Target: a band gap of 2.3 eV, within 0.1 eV, among 10 crystals of space group Pm that contain nitrogen. Calculations are PBEsol in the unnamed code, one candidate per run. From earlier calculations I already have the mean nearest-neighbour distance of each candidate:

| candidate | mean nearest-neighbour distance (Å) |
|---|---|
| HfSi2Ge3N8 | 1.793 |
| Al2In4Sb2PN3 | 2.228 |
| GaIn3N4 | 2.049 |
| Al2Ga4SbN5 | 1.977 |
| GeSn5N8 | 1.979 |
| YAl4Ga4InN10 | 2.091 |
| Zr3Si3N8 | 1.823 |
| GeSn2N4 | 1.940 |
| Y4AlGaIn4N10 | 2.293 |
| SiGeSnN4 | 1.820 |

Among crystals of space group Pm that contain nitrogen, a larger mean nearest-neighbour distance has mostly gone with a smaller band gap in earlier results, so I let that guide the choice.

Candidate 1 is Al2Ga4SbN5. Result: 0.0 eV.

That falls short, so I went to a smaller mean nearest-neighbour distance with HfSi2Ge3N8 (1.793 Å): 2.3 eV.

That matches 2.3 eV within tolerance, so I have my crystal.